To find the shear strain between [110] and [001] that gives MnIr (P4/mmm) a mean nearest-neighbour distance of 2.598 Å (within 0.002 Å), we ran a series of rVV10 calculations in the unnamed code. Only the settings 0, +1.2, +2.4 and +3.6 % can be used here, so any value in between has to be judged from these runs.

The first run, at 0 %, gives 2.646 Å. Starting from an extreme setting, the first result was too high. Settings on that side are exhausted by definition, so we move inward to +2.4 %. The result there is 2.614 Å. Drawing a straight line through the last two results, the target falls at about +3.6 %. The nearest setting we can use is +3.6 %. It gives 2.598 Å. That result is close enough to the target, and the search ends.